Tuning the volume per atom of KNbO3 (R3m) through the share of K replaced by Rb

The task was to set the share of K replaced by Rb so that KNbO3 (R3m) had a volume per atom of 13.7 Å³, within 0.1 Å³. Calculations with HSE06 in the unnamed code answered it. Runs were possible only at 0, 33.3, 66.7 and 100 %.

We started at 0 %. The result was 13.0 Å³. The first run had used the setting at one end of the range. Its result was too low. Only settings on one side were left. The next was 66.7 %. It gave 13.4 Å³. The direction was right and the step too short. So we tried 100 %, further on. The value was 13.7 Å³. The target was 13.7 Å³, and this result fell within the tolerance. The search ended.